This search looks for the biaxial strain in the (111) plane at which the mean nearest-neighbour distance of Cd4Te3Se (P-43m) comes to 2.7590 Å, to within 0.0010 Å. PBE calculations, run in GPAW 26.7.0. The grid of settings is fixed at -1, -0.5, 0, +0.5 and +1 %, so every run has to use one of these.

Run 1: 0 %, result 2.7652 Å. As stretching a crystal usually moves its atoms apart, a value that is too high calls for a step toward -0.5 %. That run gives 2.7585 Å.

That meets the target of 2.7590 Å within tolerance. Search closed after two runs. Interpolated setting for exactly 2.7590 Å: about -0.463 %.